## Finding the biaxial strain in the (0001) plane that gives AlB2PN2 (P3m1) the wanted elastic constant C13

Here the target is an elastic constant C13 of 88.4 GPa for AlB2PN2 (P3m1), within 3.0 GPa, and the quantity we vary is the biaxial strain in the (0001) plane. Calculations are done with PBEsol in Quantum ESPRESSO 7.5. Keep in mind that calculations are available only at -3, -2, -1 and 0 %, so the answer has to be one of these settings.

The calculation at −3 % comes out at 151.1 GPa. Result of the first run, at an extreme setting: too high. Settings on one side are therefore excluded, and −2 % is run next. It gives 119.0 GPa.

Drawing a straight line through the last two results, we expect the target at about −1.0 %. The nearest setting we can use is −1 %, and it gives 102.3 GPa. A straight line through the last two runs reaches the target at about −0.2 %. The nearest available setting is 0 %, which gives 89.5 GPa. That is within the tolerance, which ends the search after four runs.